**Locating a crystal with a chosen minimum optical phonon frequency among crystals that contain tin**

Among 10 crystals that contain tin, we seek one whose minimum optical phonon frequency equals 44.06 cm⁻¹ within 3.00 cm⁻¹. The minimum optical phonon frequency is computed with GFN1-xTB in tblite 0.8.0, for a single candidate per run.

The table below lists the mean nearest-neighbour distance of each candidate, known from earlier calculations.

\begin{tabular}{lr}
\hline
candidate & mean nearest-neighbour distance (Å) \\
\hline
Si2GeSn5 (Cm) & 2.6314 \\
Si3SnC4 (Pmm2) & 1.9253 \\
Si9GeSn6 (R3m) & 2.4828 \\
Si3Ge3SnC (R3m) & 2.2069 \\
Ge8Sn3C (Pm) & 2.3630 \\
Ge5Sn2C (R3m) & 2.3514 \\
Si5Sn (Amm2) & 2.4263 \\
Si4GeSnC4 (Imm2) & 2.0007 \\
Ge5Sn (P-62m) & 2.5138 \\
Si4Sn (R3m) & 2.4334 \\
\hline
\end{tabular}

To guide the choice, we rely on a trend seen in earlier results for crystals that contain tin: where the mean nearest-neighbour distance is larger, the minimum optical phonon frequency is mostly lower.

We start with Si2GeSn5 and obtain a minimum optical phonon frequency of 17.99 cm⁻¹.

Too low. The next candidate should have a smaller mean nearest-neighbour distance, so we take Si9GeSn6, whose mean nearest-neighbour distance is 2.4828 Å. Result: 17.87 cm⁻¹.

Against expectation, the value for Si9GeSn6 moved away from the target. We keep in mind that the mean nearest-neighbour distance is only a rough guide and carry on. We are below the target and go to a smaller mean nearest-neighbour distance: the calculation for Ge5Sn2C, with a mean nearest-neighbour distance of 2.3514 Å, yields 29.56 cm⁻¹.

The last two results, on a straight line, point to a mean nearest-neighbour distance of roughly 2.1884 Å. Among those left, Si3Ge3SnC is closest (2.2069 Å). Result: 46.25 cm⁻¹.

The search is complete: this is the crystal we were after, found after four runs.